Worked exercise: from a list of 8 crystals of four elements, identify one with an elastic constant C44 of 33.6 GPa, give or take 2.0 GPa. The calculations use MACE-MPA-0+D3(BJ) in MACE 0.3.16 and are done one by one. For each candidate the volume per atom has been calculated before, and the values are listed in the table.

```
candidate          volume per atom (Å³)
ScNbGe2O8 (I-4m2)                 11.49
Lu2GaInO6 (R3)                    12.32
YGaIn2O6 (R3)                     12.50
Al2Ga3As4P (R3m)                  22.30
AlGaInAs3 (P3m1)                  24.59
Li4GaIn3Se8 (R3m)                 24.92
Ga2In2Te3S (R3m)                  29.41
Li2TiTeO6 (R3)                    10.04
```

Earlier results for crystals of four elements show that those with a larger volume per atom mostly have a lower elastic constant C44. We use this to guide the choice.

Starting with Li2TiTeO6, the calculation gives 106.8 GPa. To bring the value down, we move to Li4GaIn3Se8, whose volume per atom of 24.92 Å³ is larger. Its result is 11.1 GPa. Drawing a straight line through the two most recent results, we expect the target near a volume per atom of 21.42 Å³. The closest remaining candidate is Al2Ga3As4P, at 22.30 Å³, which yields 33.0 GPa. This is the crystal we were looking for, so the search ends here.